This section determines the biaxial strain in its plane at which TaVAs2Br2 (single layer) has a mean nearest-neighbour distance of 2.5201 Å, within 0.0007 Å, using PBEsol in VASP. Calculations can only be run at -1, -0.5, 0, +0.5 and +1 %.

At 0 %, the first run gives 2.5234 Å. Because stretching a crystal usually moves its atoms apart, a value that is too high calls for a move toward -0.5 %. The run there gives 2.5203 Å. With this, the search is complete after two runs.